Goal: find the strain along [001] under uniaxial stress that brings the volume per atom of BaSrCl2F2 (Imma) to 21.68 Å³ within 0.01 Å³, using r2SCAN calculations in VASP. Only the following settings can be run: -0.75, 0, +0.75 and +1.5 %.

My first setting was -0.75 %, which gives 21.63 Å³. Status: the value is too low. From physics, stretching a crystal usually gives it more volume. I therefore ran 0 % next, which returned 21.68 Å³. That is within tolerance, so I stopped there.